Among 13 crystals that contain aluminium, the aim is a band gap of 2.15 eV within 0.10 eV. Candidates are calculated one after another with PBE in SIESTA. Below, each candidate appears with its known mean atomic mass.

```
candidate	structure	mean atomic mass (u)
Al4Sb2AsP	R3m	57.2
AlIn3N4	Pm	53.4
AlNiCu2	Cmmm	53.2
Al2In3P5	Imm2	55.3
AlIn4As4P	I4mm	81.7
Al5Ni2Cu2Ir	Cm	57.2
LaSc2AlO6	R3	35.2
AlGaIn2As4	P3m1	78.3
Al2CS	R3m	24.5
LaMgAlO4	I4mm	36.3
AlN	zinc blende	20.5
TiAl	Pnma	37.4
Al6CoRhRu4	P4mm	60.7
```

Since earlier results for crystals that contain aluminium show a smaller band gap mostly where the mean atomic mass is higher, the candidates are chosen with this in mind.

A first calculation, for Al4Sb2AsP, yields a band gap of 0.45 eV. Since the result is too low, the next candidate has a lower mean atomic mass. LaSc2AlO6, with 35.2 u, gives 4.17 eV. Next is AlNiCu2, with a mean atomic mass of 53.2 u, closest among the remaining candidates to the estimate of 47.1 u from a straight line through the last two results. It gives 0.00 eV. According to a straight line through the last two results, the target corresponds to a mean atomic mass near 43.9 u. TiAl, whose mean atomic mass of 37.4 u is closest among those left, yields 0.00 eV. For LaMgAlO4, chosen for its lower mean atomic mass of 36.3 u after a result that was too low, the calculation gives 2.16 eV. That is close enough to 2.15 eV, so the search stops after five runs.